Among 13 crystals that contain lutetium, the workflow seeks one with a band gap within 0.070 eV of 5.940 eV, calculating the band gap with HSE06 in VASP 6.6.1 for one candidate at a time. The structures were relaxed beforehand with r2SCAN. Candidates and their known mean atomic mass:

| candidate | mean atomic mass (u) |
|---|---|
| LaLuYScO6 (R3) | 54.37 |
| LuScAs2O8 (I-4m2) | 41.48 |
| LuScO3 (R-3c) | 53.58 |
| Lu2Hf2O7 (Fd-3m) | 74.45 |
| LuScTa2O8 (C2) | 59.15 |
| LuYSc2Ta4O16 (C2) | 55.57 |
| LuYN2 (P-3m1) | 72.97 |
| LaLu5Al2O12 (Cm) | 62.99 |
| LaLuTaNbO8 (P2) | 59.64 |
| LuYSi2O7 (C2) | 39.28 |
| Lu2TaNbO8 (P2) | 62.65 |
| Ba2LuSbO6 (Fm-3m) | 66.74 |
| LuNbO4 (P2/c) | 55.31 |

In earlier results on crystals that contain lutetium, mean atomic masses and band gaps mostly move in opposite directions, a higher mean atomic mass going with a smaller band gap. The search relies on this.

1. Run 1: LaLuYScO6, giving 5.555 eV.
2. Next, with a lower mean atomic mass: LuScO3 (53.58 u), giving 4.696 eV.
3. For LuScO3, the result moved the wrong way despite its mean atomic mass, so the rule of thumb is not exact. The search goes on. Next, with a lower mean atomic mass: LuScAs2O8 (41.48 u), giving 5.953 eV.

This is the crystal being looked for. The search ends after three runs.